Using MS2 in GPAW 26.7.0, we calculate the minimum direct gap of 10 crystals of space group Imm2 that contain arsenic one at a time until one reaches 0.747 eV, within 0.050 eV. The geometries were taken from an earlier relaxation with PBE, a method different from the one used here.

The mean atomic mass is already known for every candidate and is listed below:

```
candidate   mean atomic mass (u)
Al2BAs2P                   40.93
Al3Sb2As                   66.56
In5AsP4                    77.29
Al2GaAs2P                  50.75
AlGaInAs3                  72.72
AlGa2As2P                  57.87
Ga5AsP4                    54.74
Al2InAs2P                  58.27
Al4GaAs2P3                 42.04
Ga2InAs2P                  72.51
```

To decide which candidate to try, we rely on earlier results for crystals of space group Imm2 that contain arsenic, in which those with a higher mean atomic mass mostly have a smaller minimum direct gap. The first candidate is Al2InAs2P, whose minimum direct gap comes out at 1.893 eV. That is too high, so the next candidate should have a higher mean atomic mass: AlGaInAs3, with 72.72 u, which gives 0.716 eV. We have therefore found the crystal in question and can stop here.